Which of the crystals that contain germanium has the wanted minimum direct gap

AM05 calculations in SIESTA 5.4.2 are run one candidate at a time to find which of 13 crystals that contain germanium has a minimum direct gap of 2.346 eV, within 0.100 eV. Before these calculations, all structures were relaxed with PBEsol.

For every candidate, the mean atomic mass is known in advance:

```
candidate  structure  mean atomic mass (u)
Si3Ge5            Pm                  55.9
Ge2TeSe         R-3m                  88.0
SiGeO4            P2                  27.5
Si7Ge            R3m                  33.7
Mg2SiGeO6         Cc                  24.5
HfGeO4          Pmmn                  52.5
GeSnO4       P-42_1m                  42.6
TaGe2BiO6       Amm2                  63.1
ZrHf2GeO8       Amm2                  54.1
Si2GeSnO8       Imm2                  31.3
Ge2SnSe3        P3m1                  83.5
Cu2GeS3           Cc                  49.3
Ge2Bi2Te5         Cm                 133.5
```

In earlier results for crystals that contain germanium, crystals with a higher mean atomic mass mostly show a smaller minimum direct gap, and the candidates are chosen accordingly.

The search begins with Ge2SnSe3, which gives 0.241 eV. Since the result is too low, Si7Ge is chosen for its lower mean atomic mass (33.7 u). It gives 1.277 eV. Too low. Next comes Mg2SiGeO6, whose mean atomic mass is lower at 24.5 u, and it gives 3.445 eV. The last two results, joined by a straight line, suggest a mean atomic mass near 29.2 u. Next is SiGeO4 (27.5 u), the closest remaining, with 4.070 eV. Contrary to the rule of thumb, the value for SiGeO4 is further from the target, so more than mean atomic mass matters. The search proceeds. Si2GeSnO8 follows, as its mean atomic mass of 31.3 u is higher and the last result was too high. The result is 2.340 eV. That value lies within the tolerance, and the search among crystals ends here after five runs.